Which of 12 crystals of three elements has a minimum direct gap of 2.554 eV, within 0.200 eV? I worked through them one at a time with r2SCAN calculations in VASP. The table below lists the volume per atom of every candidate, as known from earlier calculations.

| candidate | volume per atom (Å³) |
|---|---|
| La3Au3As4 (I-43d) | 23.7 |
| Cd3HgSe4 (Pm) | 29.1 |
| LaAlO3 (P-6m2) | 16.5 |
| ZnPbS2 (R3m) | 24.1 |
| Si3GeO8 (C2/m) | 8.2 |
| Al2SbAs (Pmn2_1) | 26.0 |
| V2Zn2O7 (C2/m) | 12.1 |
| LaSeO (Cmce) | 21.0 |
| Sc3C2Br (P-3m1) | 15.9 |
| CaHf2O5 (Cmcm) | 14.4 |
| B2SbP (R3m) | 14.8 |
| BaAgAs (P6_3/mmc) | 27.8 |

For crystals of three elements, earlier results show that those with a larger volume per atom mostly have a smaller minimum direct gap, so I used that to guide the choice.

1. The first candidate is LaSeO, and its minimum direct gap comes out as 1.744 eV.
2. The value is too low, so LaAlO3 is tried next for its smaller volume per atom of 16.5 Å³. It gives 2.586 eV.

This is the one, and the search ends here.